The task is to find the biaxial strain in its plane at which HfSe2 (single layer) has an ionisation energy of 5.56 eV, to within 0.02 eV. The calculations use PBEsol in ABINIT 10.8.3. The calculations can be set up for the following settings and no others: 0, +1, +2 and +4 %.

The search begins at 0 %, with a result of 5.45 eV. The first result, taken at an end of the range, was too low. This leaves only one direction open. Running with +1 % gives 5.56 eV. The deviation from the target of 5.56 eV is within the tolerance, so no further runs are needed.